Choosing the biaxial strain in the (001) plane for a target mean nearest-neighbour distance in ZrTaCo4Si4 (Cmmm)

This section looks for the biaxial strain in the (001) plane that brings the mean nearest-neighbour distance of ZrTaCo4Si4 (Cmmm) to 2.343 Å within 0.002 Å. Each run is a PBEsol calculation in CP2K 2026.2. Runs can only be done at the following settings: -1.6, -0.8, 0, +0.8 and +1.6 %.

We start at -0.8 % and get 2.319 Å. The result so far is too low. Since stretching a crystal usually moves its atoms apart, the next run uses 0 %, which gives 2.330 Å. A linear estimate from the last two runs points to about +0.95 %. We take +0.8 %, the closest available setting, and get 2.336 Å. Fitting a straight line to the last two points gives about +1.73 %. The closest setting we can use is +1.6 %, with a result of 2.342 Å. That falls within the tolerance, so the search is finished.